Finding which of the 11 crystals of space group P2_1 has a formation energy of -0.2809 eV/atom, within 0.0700 eV/atom, meant calculating the candidates one after the other, which I did with PBE in VASP.

The following table gives the mean nearest-neighbour distance of all the candidates, as found in earlier calculations.

| candidate | mean nearest-neighbour distance (Å) |
|---|---|
| YScAlN3 | 1.9987 |
| HfSiN2O | 1.7508 |
| FePtGe2 | 2.4526 |
| TiSiN2O | 1.7223 |
| Ni2TeCS2 | 2.0250 |
| MgZnSi2N4 | 1.8317 |
| HfNbO4 | 2.0755 |
| Cs2GaBSe6 | 2.5135 |
| Mn2AlSb | 2.5351 |
| ZrSiN2O | 1.7562 |
| GaFe2P | 2.2621 |

The choice was guided by earlier results for crystals of space group P2_1, where those with a larger mean nearest-neighbour distance mostly also have a higher formation energy.

The search began with YScAlN3, at -1.5206 eV/atom.

To bring the value up, the next candidate needed a larger mean nearest-neighbour distance, so I took FePtGe2 (2.4526 Å), which gave -0.1420 eV/atom.

Being too high, the result pointed to a crystal with a smaller mean nearest-neighbour distance. That was GaFe2P, at 2.2621 Å, with a result of -0.2911 eV/atom.

That makes this crystal the one being looked for, and the search stops here.